## Search among films with (11-20) faces for a target ionisation energy

This search looked for an ionisation energy of 4.947 eV, within 0.070 eV, among 12 films with (11-20) faces. The ionisation energy was computed candidate by candidate with RPBE+D3 in GPAW. Before these calculations, the structures were relaxed with PBEsol. The table below records the band gap of each candidate, taken from earlier calculations.

| candidate | crystal structure | film | band gap (eV) |
|---|---|---|---|
| AlAs(11-20) | wurtzite | 8.0 Å | 1.717 |
| SrPbF4(11-20) | R-3m | 8.3 Å | 4.861 |
| CdSiCS(11-20) | P3m1 | 10.0 Å | 0.910 |
| CdZnS2(11-20) | R3m | 7.9 Å | 2.142 |
| Ag2IBr(11-20) | R3m | 4.5 Å | 2.299 |
| Al2SbP(11-20) | P3m1 | 12.3 Å | 0.886 |
| GaIn2Sb3(11-20) | P3m1 | 9.0 Å | 0.801 |
| GaP(11-20) | wurtzite | 15.3 Å | 1.510 |
| GaInSbN(11-20) | P3m1 | 3.9 Å | 1.575 |
| Sn(11-20) | R-3 | 7.0 Å, H-capped | 0.828 |
| KSr2AsI2(11-20) | P-6m2 | 9.0 Å | 0.801 |
| SrCaF4(11-20) | R-3m | 5.9 Å | 5.124 |

The search drew on earlier results for films with (11-20) faces, in which a larger band gap mostly coincided with a higher ionisation energy. For SrPbF4(11-20), the first candidate, the result was 5.985 eV. Above target, so the search moved to a smaller band gap: CdZnS2(11-20) (2.142 eV) gave 5.953 eV. Since the value exceeded the target, GaIn2Sb3(11-20) was chosen for its smaller band gap of 0.801 eV. Its result was 4.324 eV. A linear estimate from the last two results placed the target near a band gap of 1.314 eV. The closest candidate left was GaP(11-20), at 1.510 eV, which gave 5.245 eV. Too high. A smaller band gap was sought, and CdSiCS(11-20), at 0.910 eV, gave 4.662 eV. Search outcome: no match after five runs. Expected band gap of the wanted crystal, from the data and the search rule: 0.910 eV to 1.510 eV. Untried candidates in that range: none. Closest result: CdSiCS(11-20), 4.662 eV.